The question here is what pressure brings the lattice parameter a of RbIn2AgBr8 (P-1) to 6.8505 Å, within 0.0090 Å. Runs with r2SCAN in VASP are used to find it. The data set contains runs for 0, 1, 2 and 4 GPa, and for no other settings.

At 0 GPa, the first calculation gives 6.8950 Å. We know that pressure usually shortens the lattice parameters. With the value so far too high, the next run is placed at 1 GPa. It gives 6.8461 Å. The target is met at 1 GPa, with a result of 6.8461 Å. This took two runs. By interpolation between the runs, the setting that gives exactly 6.8505 Å is about 0.91 GPa.